At which share of K replaced by Cs does the mean nearest-neighbour distance of K3TeH (Pm-3m) reach 3.0413 Å, within 0.0030 Å? PBEsol calculations in Quantum ESPRESSO are used to find out. The accessible settings are limited to 0, 33.3, 66.7, 83.3 and 100 %.

The first run, at 66.7 %, gives 3.0354 Å. With the value too low and only one point so far, the next calculation is placed at 100 %, which yields 3.1260 Å.

Between 66.7 % and 100 % the value crosses the target, so 83.3 % is chosen next. It gives 3.0422 Å. The tolerance is met, and the search concludes.